Search over pressure for a set density in Al6AsP5 (P3m1)

For Al6AsP5 (P3m1), the question is which pressure gives a density of 2.629 g/cm³, to within 0.005 g/cm³. It is answered with PET-OMAD-S calculations in UPET 0.3.1. Only the following settings can be calculated: 0, 1, 2 and 3 GPa.

First run: 2.662 g/cm³ at 2 GPa. Because pressure raises the density, a value that is too high points towards 0 GPa. That setting yields 2.600 g/cm³. A linear estimate from the last two runs puts the target near 0.9 GPa. The closest setting available, 1 GPa, gives 2.632 g/cm³. That is close enough to 2.629 g/cm³, and the search finishes here.

Each run mentioned above appears in the following table, earliest first.

```
pressure (GPa)	density (g/cm³)
2	2.662
0	2.600
1	2.632
```